Picking a crystal from the crystals of three elements by its effective hole mass

Question for this entry: which of the 8 crystals of three elements reaches an effective hole mass of 1.9 mₑ (within 0.1 mₑ)? Each candidate gets its own r2SCAN calculation in VASP 6.6.1.

The minimum direct gap for every candidate is known from previous runs. Here they are:

| candidate | minimum direct gap (eV) |
|---|---|
| LiBiO2 (R-3m) | 1.861 |
| Ca2SnO4 (I4/mmm) | 4.101 |
| Pb2Bi2O7 (Fd-3m) | 2.277 |
| Zn4CdS5 (R3m) | 2.119 |
| SiCO4 (I4_1md) | 5.864 |
| ZnPbS2 (R3m) | 2.077 |
| Y2GaN3 (I4/mmm) | 1.252 |
| MgGeAs2 (I-42d) | 1.194 |

Among crystals of three elements, a larger minimum direct gap has mostly gone with a larger effective hole mass in earlier results, so I let that guide the choice.

First run: MgGeAs2, with an effective hole mass of 0.2 mₑ. Below target. Next candidate: Ca2SnO4, minimum direct gap 4.101 eV, which is larger. It gives 1.3 mₑ. By a straight line through the last two points, the target lies at a minimum direct gap of about 5.687 eV. Of the candidates left, SiCO4 is closest with 5.864 eV. It gives 2.1 mₑ. The search turns up nothing further. What I have so far, together with the rule behind the search, places the wanted minimum direct gap between 4.101 eV and 5.864 eV. I have no untried candidate in that range. My closest result remains 2.1 mₑ, for SiCO4.